**What strain along [001] under uniaxial stress gives Li3Au (Fm-3m) the transverse strain we want?**

The aim is to find the strain along [001] under uniaxial stress that gives Li3Au (Fm-3m) a transverse strain of -1.5 %, within 0.1 %. This is worked out with a series of calculations using SCAN in VASP. The possible settings are -3, -1.5, +1.5 and +3 %. Runs at other values are not an option.

A first calculation at -3 % yields 1.4 %. With the current value too high, we can use a simple physical fact. A crystal that is stretched in one direction usually shrinks across it. Following this, the search moves to +1.5 % and obtains -0.7 %. A straight line through the last two runs reaches the target at about +3.2 %. The nearest available setting is +3 %, which gives -1.4 %. This meets the target of -1.5 % within the tolerance, so no further runs are needed. In all, the search took three runs.